At which pressure does the band gap of HgH6C2 (P2_1/c) reach 5.327 eV, within 0.002 eV? Calculations with HSE06+D3 in VASP 6.6.1 answer this. The available settings are 0, 0.5, 1 and 2 GPa. No others can be used.

The search begins at 0 GPa, with a result of 5.341 eV.

The search started from an extreme setting. That run gave a value that was too high. All remaining settings therefore lie on one side. The next choice was 1 GPa, which gave 5.326 eV. This is within the tolerance, and the search ends.